This example shows how to search for the share of Pb replaced by Sn that brings the lattice parameter c of MgPbSeS (R3m) to 7.1534 Å, within 0.0050 Å. Each run is a PBE calculation in VASP 6.6.1. Each calculation has to use one of the settings listed here: 0, 33.3, 66.7 and 100 %.

We begin at 66.7 %, which gives 7.0979 Å. The value is too low, but with only one run we do not yet know which direction to take. A second run at 100 % gives 7.0587 Å. If we draw a straight line through the last two results, it meets the target at roughly 20 %. We therefore run at 33.3 %, the closest available setting, and get 7.1356 Å. That step was in the right direction but fell short, so we continue to 0 %, which gives 7.1557 Å. The result is close enough to the target value of 7.1534 Å, so no further runs are needed. Interpolating between the runs we have made, exactly 7.1534 Å corresponds to about 3.8 %.